## The elastic constant C11 of crystals of three elements and the choice of a crystal

We now seek, among 13 crystals of three elements, a crystal with an elastic constant C11 of 409 GPa, allowing 20 GPa. The elastic constant C11 is obtained with PET-OMat-S in UPET for one candidate after another.

The table below lists the mean nearest-neighbour distance of each candidate, as known from earlier calculations.

| candidate | mean nearest-neighbour distance (Å) |
|---|---|
| LiIn2Ru (Heusler) | 2.826 |
| NiPdSi2 (P4mm) | 2.384 |
| Co6SiGe (P4/mmm) | 2.465 |
| GeSnPb2 (P3m1) | 2.807 |
| Zr2HfN3 (I4/mmm) | 2.254 |
| Au2PdSn (Heusler) | 2.895 |
| RbHgBr3 (cubic perovskite) | 3.058 |
| Bi2SbS3 (P-3m1) | 2.933 |
| Zr3W2N5 (P-6m2) | 2.222 |
| Nb2CrN3 (I4/mmm) | 2.114 |
| TaRu2W (Heusler) | 2.724 |
| WMoC (R3m) | 2.129 |
| CdAu2Sn (F-43m) | 3.020 |

The choice is guided by what earlier results show for crystals of three elements: a larger mean nearest-neighbour distance usually comes with a lower elastic constant C11.

We begin with CdAu2Sn and obtain 62 GPa. Too low. Following the rule of thumb, we choose Zr2HfN3, whose mean nearest-neighbour distance of 2.254 Å is smaller, and find 414 GPa. The result meets the target of 409 GPa within the tolerance, and this crystal is the one sought.